## On the strain along [11-20] under uniaxial stress required for a given volume per atom of TaNbCo6 (P-6m2)

The aim is to find the strain along [11-20] under uniaxial stress at which the volume per atom of TaNbCo6 (P-6m2) equals 12.075 Å³, within a tolerance of 0.007 Å³. The calculations use PET-OMat-S in UPET. The set of settings at which calculations were possible is limited to -1.5, -0.75, 0, +0.75 and +1.5 %.

The first calculation, at 0 %, gives 12.037 Å³. The search has so far produced a value that is too low. As stretching a crystal usually gives it more volume, the next run is made at +1.5 %, which returns 12.110 Å³. The last two results, joined by a straight line, indicate a setting of about +0.78 %. The next run uses the closest available value, +0.75 %, and gives 12.073 Å³. The target is thus reached within the tolerance, and the search ends here.

The complete sequence of runs is given in the table that follows, beginning with the earliest.

```
strain (%)  volume per atom (Å³)
0                         12.037
1.5                       12.110
0.75                      12.073
```